The task is to pick, from 10 crystals of space group Cmce, the one whose density is 8.59 g/cm³ within 0.40 g/cm³. We work through the candidates one by one, using PBEsol in VASP.

The table below gives the mean atomic mass of each candidate, which we know beforehand.

| candidate | mean atomic mass (u) |
|---|---|
| Ga | 69.7 |
| Rh | 102.9 |
| Ru | 101.1 |
| Al | 27.0 |
| K | 39.1 |
| Br | 79.9 |
| LaSb2 | 127.5 |
| Cu | 63.5 |
| SnO | 67.4 |
| Cr | 52.0 |

Earlier results for crystals of space group Cmce show that those with a higher mean atomic mass mostly have a higher density. We can use this to guide our choice.

First up is Cr, for which we obtain 7.46 g/cm³. To bring the value up toward the target, we try Cu, with a higher mean atomic mass of 63.5 u. The result is 8.82 g/cm³. We are now close enough to the target of 8.59 g/cm³, and this crystal is the one we wanted.